**Tuning GeSn3O8 (Immm) to a chosen band gap by varying the strain along [010] under uniaxial stress**

This search asks which strain along [010] under uniaxial stress gives GeSn3O8 (Immm) a band gap of 0.68 eV, within 0.01 eV. The calculations are done with PBE in VASP 6.6.1. Runs can be done at -1.5, -0.75, 0, +0.75 and +1.5 %, but not at any setting in between or beyond.

We start at -1.5 % and get 0.71 eV. Starting at one end of the range gave a value above what we want. From here the search can only go one way, so we try 0 %. The result is 0.65 eV. From a straight line through the two latest results, the target should be reached at about -0.75 %. Running at -0.75 %, the nearest option, gives 0.68 eV. That falls close enough to 0.68 eV, and the search is done.